Runs in the chgnet package with CHGNet 0.3.0+D3(BJ) are used to find the strain along [010] under uniaxial stress at which the mean nearest-neighbour distance of LiNbO3 (C2/m) comes to 2.001 Å, to within 0.001 Å. The choice is restricted to -0.5, 0, +0.5 and +1 %.

At 0 %, the first calculation gives 2.005 Å. That is too high, and one run does not show which way to go. A second run at +0.5 % gives 2.000 Å. This lies close enough to the target of 2.001 Å, and the search stops after two runs.